Search over biaxial strain in the (111) plane for a chosen volume per atom of Au (fcc)

The volume per atom of Au (fcc) depends on the biaxial strain in the (111) plane. The aim is a value of 16.83 Å³, within 0.02 Å³. The runs use PBEsol in VASP. Calculations are available only at -1.5, -0.75, 0, +0.75 and +1.5 %.

A first calculation at 0 % yields 16.99 Å³.

A result that is too high calls for a change of setting. The change is chosen because stretching a crystal usually gives it more volume. -1.5 % is taken next. It yields 16.83 Å³.

This value is close enough to the target. The search is complete.